At which biaxial strain in its plane does the film height of Bi2TeSe2 (single layer) come to 7.370 Å, within 0.020 Å? Calculations with PBE, carried out in GPAW 26.7.0, are used to answer this. Only the settings -2, -1, 0, +1 and +2 % are available for the runs.

The initial calculation at 0 % yields 7.308 Å. This is below the target. To learn which way to go, a second run is made at +1 %, which gives 7.228 Å. Drawing a straight line through the last two points puts the target near -0.8 %. The next run is therefore made at -1 %, the nearest available setting, and gives 7.384 Å. This lies within the tolerance of the target value, and no further runs are needed.